This entry records the search for the pressure at which the band gap of HC2 (P2_1/c) reaches 2.08 eV, within 0.01 eV. Each run is an rVV10 calculation performed in VASP 6.6.1. Calculations are available only at the following settings: 0, 1, 2 and 3 GPa.

The search begins at 0 GPa, where the result is 2.23 eV.

At the extreme setting used first, the value was too high. This leaves only the settings on one side to be tried. The run at 1 GPa gives 2.12 eV.

Although the last step brought the value closer to the target, it was insufficient, and a run at 2 GPa, further along, follows. It yields 2.08 eV.

This lies within the tolerance around the target of 2.08 eV, and the search ends after three runs.